The target is a minimum direct gap of 1.27 eV, with a tolerance of 0.10 eV, among 10 crystals that contain hafnium. Each candidate is calculated in turn with HSE03 in VASP 6.6.1. All structures were first relaxed with PBEsol, and these relaxed structures were used here. The mean atomic mass is already known for every candidate and is listed below.

```
candidate,mean atomic mass (u)
HfTiPb2O6 (R3m),73.7
HfTiO4 (P-3m1),48.4
HfSiO4 (Cmmm),45.1
Ba2ZrHfO6 (P4/mmm),64.0
Sr3ZrHfO7 (I4mm),53.7
ZrHfO4 (I4_1/a),55.6
ZrHfSe4 (Pc),97.6
ZrHfSi2O8 (I-4m2),37.8
HfSiO4 (I4_1/amd),45.1
Hf2SiGeO8 (Cmm2),48.8
```

Guided by earlier results for crystals that contain hafnium, the search assumes that a higher mean atomic mass mostly means a smaller minimum direct gap.

1. A first calculation for ZrHfO4 yields a minimum direct gap of 5.71 eV.
2. Since the value is above the target, a candidate with a higher mean atomic mass is chosen: ZrHfSe4, at 97.6 u. Its result is 1.24 eV.

This crystal is the one that was looked for, found after two runs.